## The elastic constant C44 across crystals that contain phosphorus and the choice of a candidate

The task is to identify, among 10 crystals that contain phosphorus, a crystal whose elastic constant C44 equals 61 GPa within 3 GPa. Calculations are performed with LDA in SIESTA for one candidate at a time.

For each candidate, the mean nearest-neighbour distance is already known from previous calculations, as the table shows.

```
candidate  structure  mean nearest-neighbour distance (Å)
B2PN           P-6m2                                 1.68
Na3P        P6_3/mmc                                 2.83
AlBP2          P-4m2                                 2.11
WPI            P-6m2                                 2.61
Ga2InAs2P       P3m1                                 2.45
GaBP2          P-4m2                                 2.10
InBP2          P-4m2                                 2.16
CsNa2P       Heusler                                 3.21
BaPb2P2        P-3m1                                 2.87
Ga2AsP         P-4m2                                 2.38
```

For crystals that contain phosphorus, earlier results indicate that a larger mean nearest-neighbour distance mostly comes with a lower elastic constant C44, so the next candidate is picked accordingly. The search starts with WPI, whose elastic constant C44 is calculated to be 42 GPa. This is too low, so the next candidate should have a smaller mean nearest-neighbour distance. We choose Ga2InAs2P, whose mean nearest-neighbour distance is 2.45 Å, and obtain 35 GPa. Against the expectation, the value for Ga2InAs2P lies further from the target, which shows that the mean nearest-neighbour distance does not determine the outcome by itself. We proceed with the search. Since the result lies below the target, we turn to a crystal with a smaller mean nearest-neighbour distance, namely AlBP2 at 2.11 Å. It gives 91 GPa. By a straight line through the last two results, the target lies near a mean nearest-neighbour distance of 2.29 Å. Ga2AsP comes closest among the rest (2.38 Å) and gives 62 GPa. The crystal therefore matches the target within the tolerance and is the one the search was looking for.